Finding the thickness of a film with (110) faces that gives Ti2Zn (I4/mmm) a chosen work function

For Ti2Zn (I4/mmm), we search for the thickness of a film with (110) faces that gives a work function of 4.13 eV within 0.01 eV. The calculations use PBE in VASP. Only the settings 4.3, 6.4, 8.5 and 10.6 Å are open to calculation.

A first calculation at 6.4 Å gives 4.18 eV. The value is too high. With only one run we cannot tell the direction, so we try 4.3 Å as well and obtain 4.13 eV. The value falls within the tolerance, and the search concludes here.